Selecting among films that contain potassium by minimum direct gap

The aim here is to find which of 11 films that contain potassium has a minimum direct gap of 0.925 eV within 0.100 eV, calculating the minimum direct gap with PBEsol in the unnamed plane-wave code for one candidate at a time. The table below lists the mean nearest-neighbour distance of each candidate, as known from earlier calculations.

| candidate | crystal structure | film | mean nearest-neighbour distance (Å) |
|---|---|---|---|
| KSrCO3F(11-20) | P-6m2 | 7.8 Å | 1.823 |
| KNa2Cl3(010) | Immm | 14.8 Å | 2.837 |
| KNa2AsO4(100) | I-42m | 5.7 Å | 1.941 |
| KBiS2(11-20) | R-3m | 10.2 Å | 2.803 |
| K5Ba2Sb3(100) | I4/mmm | 5.8 Å | 3.431 |
| KAgTe(100) | P4/nmm | 9.4 Å | 2.942 |
| KInI2(010) | – | 12 Å, K at the surface | 3.336 |
| K2SBr2O5(11-20) | – | 12 Å, S at the surface | 1.946 |
| K4PdPt(11-20) | R-3m | 10.7 Å | 3.173 |
| KAgSb2S4(100) | C2 | 17.1 Å | 2.514 |
| K2Na3Cl5(100) | I4/mmm | 4.2 Å | 2.740 |

The choice of candidates was guided by a trend seen earlier for films that contain potassium: where the mean nearest-neighbour distance is larger, the minimum direct gap is mostly smaller.

KSrCO3F(11-20) is taken first, and its minimum direct gap comes to 3.650 eV.

Since the result lies above the target, the next candidate has a larger mean nearest-neighbour distance. It is KBiS2(11-20), at 2.803 Å, and it gives 1.197 eV.

A linear estimate based on the last two results suggests a mean nearest-neighbour distance of about 2.912 Å. The nearest remaining candidate is KAgTe(100), at 2.942 Å, with a result of 0.905 eV.

This is the crystal that was sought, and the search ends here.